### Finding the biaxial strain in the (110) plane that gives Sr2TiSnO6 (Fm-3m) a wanted mean nearest-neighbour distance

We want the mean nearest-neighbour distance of Sr2TiSnO6 (Fm-3m) to come to 2.1388 Å, within 0.0005 Å, by changing the biaxial strain in the (110) plane. Calculations with rigid-ion Morse in LAMMPS 22 Jul 2025 show when it does. The choice is limited to -0.5, 0, +0.5 and +1 %, the only settings at which runs can be made.

The first run, at +1 %, gives 2.1404 Å. The value is too high. Since stretching a crystal usually moves its atoms apart, the next setting to try is 0 %, which gives 2.1378 Å. A linear estimate from the last two runs points to about +0.38 %, so we run at +0.5 %, the closest setting, and get 2.1390 Å. That is close enough to the target of 2.1388 Å, and we are done after three runs.